# Exercise: screening crystals that contain bismuth for a target minimum direct gap

Problem: which of 15 crystals that contain bismuth has a minimum direct gap of 0.57 eV, within 0.08 eV? We calculate the minimum direct gap one candidate at a time, with SCAN in VASP 6.6.1. Earlier calculations give the formation energy of each candidate. The table below lists these values.

```
candidate	structure	formation energy (eV/atom)
Ca2BiI	P3m1	-1.3114
ScAlBi2O6	R3	-2.4286
TiPbBi2O6	Pmm2	-1.7503
BaTa2Bi2O9	I4/mmm	-2.5549
CsMo2BiO8	P-3m1	-2.0444
Ca2TaBiO6	C2/m	-2.7556
Bi2SeO2	I4/mmm	-0.9271
Sr2TaBiO6	C2/m	-2.7768
Sc2AlBiO6	P-6m2	-2.8000
AlBiO3	I4/mcm	-2.2715
ZrPbBi2O6	Pmm2	-1.7865
Rb3Bi	Fm-3m	-0.4133
HfPbBi2O6	Pmm2	-1.8150
SnPbBi2O6	Pmm2	-1.2294
Ta2PbBi2O9	I4/mmm	-2.2342
```

Among crystals that contain bismuth, a higher formation energy mostly goes with a smaller minimum direct gap. This is known from earlier results. It helps us choose the next candidate.

1. The first candidate is ZrPbBi2O6. Its minimum direct gap comes out as 1.29 eV.
2. We are above the target. We therefore move to a higher formation energy. The candidate SnPbBi2O6 has -1.2294 eV/atom and gives 1.28 eV.
3. The result exceeds the target. The next candidate should have a higher formation energy. We take Rb3Bi, whose formation energy is -0.4133 eV/atom, and obtain 0.58 eV.

The value matches the target within the tolerance. This crystal is the one sought, found after three runs.